Among 14 films that contain silicon, a crystal is sought whose electron affinity is 3.046 eV, within 0.070 eV. Each candidate is calculated in turn with PBEsol, using VASP. From earlier calculations, the candidates have the following values of band gap.

| candidate | crystal structure | film | band gap (eV) |
|---|---|---|---|
| SiGe4Sn(010) | Imm2 | 4.1 Å, H-capped | 1.333 |
| BaTlSiH(11-20) | P3m1 | 9.0 Å | 0.445 |
| Mg2Si2SeO5(100) | – | 12 Å, Se at the surface | 0.680 |
| Si2Ge3C(11-20) | P3m1 | 3.7 Å | 0.453 |
| SrSiN2(010) | P2_1/c | 10.9 Å | 2.099 |
| Si3C(100) | Pmn2_1 | 10.0 Å | 0.442 |
| SiO2(101) | rutile | 6.8 Å | 4.424 |
| TaSiC2(11-20) | R3m | 6.4 Å | 0.154 |
| Si3GeC2(100) | C2 | 5.0 Å | 0.172 |
| Si3GeSn2(100) | Imm2 | 4.1 Å, H-capped | 1.356 |
| SiGe(100) | Imm2 | 7.9 Å, H-capped | 1.113 |
| Zr3Si3N6Cl2F4(010) | – | 7 Å, Cl at the surface | 2.740 |
| Si5Sn(11-20) | P3m1 | 4.0 Å, H-capped | 1.985 |
| Sc2Si2O7(110) | C2/m | 15.2 Å | 4.069 |

The choice is guided by earlier results for films that contain silicon: in these, a larger band gap mostly accompanies a smaller electron affinity.

1. The calculation for SiGe4Sn(010), the first candidate, gives an electron affinity of 3.375 eV.
2. The value lies above the target. The next candidate has a larger band gap: Si5Sn(11-20), at 1.985 eV, which gives 3.067 eV.

This crystal is the one sought, and the search ends here.